At which pressure does the lattice parameter a of GaAlN2 (P-4m2) reach 3.070 Å, within 0.004 Å? This is answered with PET-OMAD-S calculations in UPET. Runs are available only at 0, 4, 8, 12 and 16 GPa.

The search begins at 0 GPa, with a result of 3.142 Å. The result so far is too high, and pressure usually shortens the lattice parameters. This points to 8 GPa, which gives 3.102 Å. A straight line through the last two runs reaches the target at about 14.4 GPa. The nearest available setting, 16 GPa, gives 3.068 Å. The target was 3.070 Å. This result is within tolerance, and the search stops here.

Runs, in order of execution:

```
pressure (GPa)  a (Å)
0               3.142
8               3.102
16              3.068
```